**Which number of layers gives ZrSeS (P3m1) the wanted band gap**

Aim: find the number of layers at which ZrSeS (P3m1) has a band gap of 0.53 eV, within 0.01 eV. Calculations with PBE+D3(BJ) in GPAW 26.7.0. The calculations can be done at 1, 2, 3 and 5 layers and at no other settings.

Starting at 5 layers, the result is 0.43 eV. The starting setting was the end of the available range, and its value was too low. The search can move in one direction only. Next: 2 layers, giving 0.52 eV. The target was 0.53 eV, and this result is within tolerance. Done.